The task is to pick out, from 12 films that contain gallium, a crystal whose ionisation energy is 4.968 eV within 0.040 eV. Each candidate is calculated in turn with PBE, using VASP 6.6.1. From earlier calculations, the mean nearest-neighbour distance of each candidate is already known. Here they are:

```
candidate,crystal structure,film,mean nearest-neighbour distance (Å)
GaInSbAs(11-20),P3m1,4.4 Å,2.548
AlGaInN3(11-20),P3m1,9.9 Å,1.929
Ga2In2AsP3(11-20),R3m,8.2 Å,2.436
GaIn2As3(100),Imm2,6.4 Å,2.553
GaInSb2(11-20),R3m,4.5 Å,2.701
Li3Al2GaO6(10-10),P31m,9.3 Å,1.782
Ga5SbP4(100),Imm2,6.0 Å,2.398
Ga5Sb4As(100),I-4m2,8.7 Å,2.621
Ga4As3P(11-20),R3m,8.0 Å,2.428
Al3GaSb3As(11-20),R3m,8.6 Å,2.600
AlGa2P2N(010),–,"12 Å, N at the surface",2.152
Li2AlGaO4(010),C2/m,7.2 Å,1.907
```

In earlier results for films that contain gallium, the ones with a larger mean nearest-neighbour distance were mostly the ones whose ionisation energy was lower, and that guided the order of the search.

Starting with Ga5SbP4(100), the result was 5.231 eV. Since the result is above the target, I moved to a larger mean nearest-neighbour distance and took Al3GaSb3As(11-20) (2.600 Å), which gave 4.871 eV. From the two latest results, a straight line suggests a mean nearest-neighbour distance of roughly 2.546 Å. Among the remaining candidates, GaInSbAs(11-20) is closest with 2.548 Å. Its result was 5.190 eV. The value is too high, so the next choice was GaIn2As3(100), whose mean nearest-neighbour distance is larger at 2.553 Å. It came out at 4.931 eV. That matches the target of 4.968 eV within the tolerance, so this is the crystal I was looking for. It took four runs to find it.